Density of CdHgSeS (R3m) as a function of biaxial strain in the (0001) plane: locating a target value

For CdHgSeS (R3m), the biaxial strain in the (0001) plane is sought at which the density equals 6.555 g/cm³ within 0.010 g/cm³. The search uses SCAN as implemented in VASP. Runs may be carried out at -3, -2, -1 and 0 %, and at no other settings.

At 0 %, the starting point, the result is 6.484 g/cm³. It is known that stretching a crystal usually lowers its density. With the present value too low, the search therefore moves to -2 %, which returns 6.633 g/cm³. A straight line through the last two runs reaches the target at about -1.0 %. The nearest available setting is -1 %, which gives 6.559 g/cm³. That lies within tolerance of the target of 6.555 g/cm³, and the search stops after three runs.